# Target longitudinal speed of sound of In2AsP (Pmn2_1): search over share of In replaced by Ga

Sought: the share of In replaced by Ga at which In2AsP (Pmn2_1) has a longitudinal speed of sound of 4.63 km/s, within 0.04 km/s. Calculated with PET-OMAD-S in UPET 0.3.1. The settings open to calculation are 0, 25, 50, 75 and 100 %, and no others.

At 0 % the result is 4.27 km/s.
The result of the first run, made at an end of the range, is too low. Only settings on one side are left, and 25 % comes next, giving 4.41 km/s.
A straight line through the last two runs reaches the target at about 64 %. The nearest available setting, 75 %, gives 4.87 km/s.
A linear estimate through the last two results gives about 49 %. Nearest available is 50 %: 4.62 km/s.
This meets the target within the tolerance. The search ends after four runs.